The target is a uniaxial stress of 2.99 GPa for CoRu7 (Amm2), with a tolerance of 0.30 GPa, and the setting to be varied is the strain along [001] under uniaxial stress. The calculations are done with GFN1-xTB in tblite. The calculations are possible at the settings -1, -0.5, +0.5 and +1 % and at no others.

The initial run is made at -0.5 % and gives -1.64 GPa.

So far the value is too low. Since more stretching needs more tensile stress, the next setting should lie on the side that corrects this, and +0.5 % was chosen. It gave 1.57 GPa.

A linear estimate from the last two points puts the target at roughly +0.94 %. The next run is therefore made at +1 %, the nearest available setting, and gives 3.05 GPa.

The value now agrees with the target of 2.99 GPa within the tolerance, and the search is complete after three runs.